Which biaxial strain in the (001) plane yields the wanted density in CsLiSnN2 (P-4m2)

At what biaxial strain in the (001) plane does the density of CsLiSnN2 (P-4m2) reach 4.76 g/cm³, within 0.01 g/cm³? Calculations with PET-OMat-S in UPET answer this. Runs are possible only at -0.5, 0, +0.5 and +1 %.

A first calculation at -0.5 % gives 4.84 g/cm³. So far the result is too high. We know that stretching a crystal usually lowers its density. That points to 0 %, which gives 4.80 g/cm³.

A straight line through the last two runs reaches the target near +0.50 %. The nearest available setting is +0.5 %, which gives 4.77 g/cm³. This is within the tolerance. The search ends.